Screening crystals that contain sulfur by band gap

The question is which of these 10 crystals that contain sulfur has a band gap of 0.5 eV, within 0.1 eV. The band gap is calculated with PBEsol in Quantum ESPRESSO, one candidate at a time. Earlier calculations give the formation energy for every candidate, listed below.

```
candidate    structure  formation energy (eV/atom)
LiScS2            R-3m                      -1.849
Hg2SeS            P3m1                      -0.178
Zn3HgTe2SeS       P3m1                      -0.384
Cs2PdPt2S4        C2/m                      -0.796
Li5AgSO2        P4/mmm                      -1.403
Zn7SeS6           Imm2                      -0.798
HfSeSN2          I-4m2                      -0.210
CaMgCo4S8        F-43m                      -0.742
ScAl2InS6           R3                      -1.158
InCuSeS           P3m1                      -0.382
```

For crystals that contain sulfur, earlier results link a higher formation energy to a smaller band gap in most cases. This is used to pick the next candidate. The first candidate is Hg2SeS, with a band gap of 0.0 eV. The last result lies below the target. Going to a lower formation energy, the choice is Zn3HgTe2SeS with -0.384 eV/atom, giving 0.0 eV. To bring the value up, the next candidate has a lower formation energy: Cs2PdPt2S4 (-0.796 eV/atom). The result is 1.2 eV. Too high. The next candidate is CaMgCo4S8, whose formation energy is higher at -0.742 eV/atom, and it gives 0.7 eV. No hit this time. The computed values point to a formation energy between -0.742 eV/atom and -0.384 eV/atom for the crystal we are after, and no remaining candidate sits in that range. CaMgCo4S8 came closest with 0.7 eV.